The aim is to find the strain along [010] under uniaxial stress that gives Ga2O3 (C2/m) a density of 5.916 g/cm³, to within 0.008 g/cm³. Runs with PBEsol in the unnamed plane-wave code settle the question. Runs are available only at the following settings: -3, -1.5, 0, +1.5 and +3 %.

A first run at 0 % yields 5.895 g/cm³. At this point the value is too low. We know that stretching a crystal usually lowers its density. Following that, the next choice is −3 %, and the result is 5.974 g/cm³. A straight line through the last two runs reaches the target at about −0.8 %. The nearest available setting is −1.5 %, which gives 5.933 g/cm³. No setting meets the tolerance. The target of 5.916 g/cm³ lies between the results for −1.5 % and 0 %, but neither is close enough. The closest is −1.5 %, with 5.933 g/cm³. A straight line between the two results reaches 5.916 g/cm³ at about −0.8 %.